**Search for a target maximum zone-centre phonon frequency without LO shift among crystals that contain mercury**

The question is which of 13 crystals that contain mercury has a maximum zone-centre phonon frequency without LO shift of 476 cm⁻¹, within 10 cm⁻¹. The maximum zone-centre phonon frequency without LO shift is calculated for one candidate at a time with MACE-MPA-0+D3(BJ) in MACE.

Earlier calculations provide the volume per atom for every candidate. These values are given in the following table.

| candidate | structure | volume per atom (Å³) |
|---|---|---|
| Cd4HgTe5 | Cm | 35.144 |
| Hg3SeS2 | C2 | 24.837 |
| HgZnTe2 | P3m1 | 31.812 |
| Mg3Zn2Hg3S8 | C2/m | 20.051 |
| Zn3Cd2HgS6 | P3m1 | 22.381 |
| Hg4Te3Se | R3m | 33.983 |
| Mg2Zn3HgS6 | P3m1 | 21.484 |
| Cd3Hg2SeS4 | R3m | 26.317 |
| CdHgI4 | P-4m2 | 40.125 |
| HgS | zinc blende | 26.088 |
| Zn5HgS6 | P3m1 | 20.446 |
| TiHgCl2O2 | Pmm2 | 18.767 |
| MgBeHg2S4 | P3m1 | 21.961 |

Earlier results for crystals that contain mercury show that those with a larger volume per atom mostly have a lower maximum zone-centre phonon frequency without LO shift. This guides the choice of candidates.

1. Beginning with Cd4HgTe5, the calculation yields a maximum zone-centre phonon frequency without LO shift of 148 cm⁻¹.
2. As the value is too low, a candidate with a smaller volume per atom is selected, namely TiHgCl2O2, with 18.767 Å³. Its result is 470 cm⁻¹.

This crystal is therefore the one sought, and the search ends here.